The task is to find the biaxial strain in the (0001) plane that brings the maximum zone-centre phonon frequency without LO shift of Si3Ge (P3m1) to 531.6 cm⁻¹, within 2.0 cm⁻¹. Calculations with Tersoff in LAMMPS answer it. At present the workflow accepts just the settings -2.4, -1.2, 0, +1.2 and +2.4 %.

The first result is 517.7 cm⁻¹, at 0 %. We are below the target, but one result cannot show the direction. A second run at -2.4 % gives 546.8 cm⁻¹. Drawing a straight line through the last two results, we expect the target at about -1.1 %. The closest setting we can use is -1.2 %, which gives 532.7 cm⁻¹. That meets the tolerance, and the search for 531.6 cm⁻¹ ends here.